I looked for a mean nearest-neighbour distance of 2.58 Å, within 0.02 Å, among 13 crystals that contain niobium. Each candidate was calculated in turn, using PET-OMat-S in UPET. Each candidate's mean atomic mass was already available:

```
candidate          mean atomic mass (u)
Nb5C2N3 (R-3m)                       53
Nb2BiSbS4 (P-3m1)                    81
Zr2HfNbO8 (I-42m)                    48
ZrNbSiB (R3m)                        56
HfNbSi (Ima2)                       100
TiNbAl2Co8 (P3m1)                    56
Nb4CN3 (P-6m2)                       53
Ta3Nb2Ru3 (R-3m)                    129
Ta4NbN5 (P-6m2)                      89
TiNbAlC (P-3m1)                      45
NbW3Si8 (Immm)                       72
Ti3NbMn4 (C2/m)                      57
Nb2VSi5Ge (I4mm)                     50
```

Among crystals that contain niobium, a higher mean atomic mass mostly goes with a larger mean nearest-neighbour distance. That guides the choice here.

First up was TiNbAl2Co8. The result was 2.44 Å.

The result was below the target. So I went to a higher mean atomic mass and chose NbW3Si8 (72 u). That gave 2.64 Å.

A straight line through the last two results puts the target at a mean atomic mass of about 67 u. Of those left, Ti3NbMn4 comes nearest, at 57 u. It gave 2.58 Å.

This one fits, so I stopped here.